Screening crystals of space group R3m that contain sulfur for a target minimum direct gap

The task is to find a crystal with a minimum direct gap of 1.276 eV among 13 crystals of space group R3m that contain sulfur. A result within 0.050 eV counts. We run rev-vdW-DF2 in VASP 6.6.1, one candidate at a time.

Earlier calculations give the mean nearest-neighbour distance of each candidate. They are listed below.

| candidate | mean nearest-neighbour distance (Å) |
|---|---|
| Ge4SnTe2S3 | 2.72 |
| GaInS2 | 2.45 |
| GaInSeS | 2.52 |
| MgZnSeS | 2.41 |
| Ge2Bi2Te4S | 2.93 |
| Ge2As2Te4S | 2.78 |
| InBi3S6 | 2.74 |
| GeS | 2.56 |
| Mo4Se7S | 2.49 |
| Ga2SeS | 2.42 |
| Al2SeS | 2.40 |
| GeSb2Te3S | 2.90 |
| SnPb4Te4S | 3.16 |

Among crystals of space group R3m that contain sulfur, a larger mean nearest-neighbour distance mostly goes with a smaller minimum direct gap. This guides our choice.

First up: Ge2Bi2Te4S. We get a minimum direct gap of 0.713 eV. To bring the value up, the next candidate has a smaller mean nearest-neighbour distance: Ge4SnTe2S3 (2.72 Å). The result is 0.448 eV. Ge4SnTe2S3 did not behave as the rule of thumb predicts. Its result lies further from the target. So more than the mean nearest-neighbour distance is at play. On to the next step. With the result below the target, the search moved to Al2SeS, whose mean nearest-neighbour distance is smaller at 2.40 Å, and obtained 2.283 eV. From a straight line through the last two results, we expect the target near a mean nearest-neighbour distance of 2.58 Å. Among those left, GeS is nearest, with 2.56 Å. There we get 0.448 eV. Draw a straight line through the last two results. It puts the target at a mean nearest-neighbour distance of about 2.49 Å. Of the candidates left, Mo4Se7S comes nearest, at 2.49 Å. It gives 1.275 eV. This crystal meets the target, 1.276 eV, and we stop after five runs.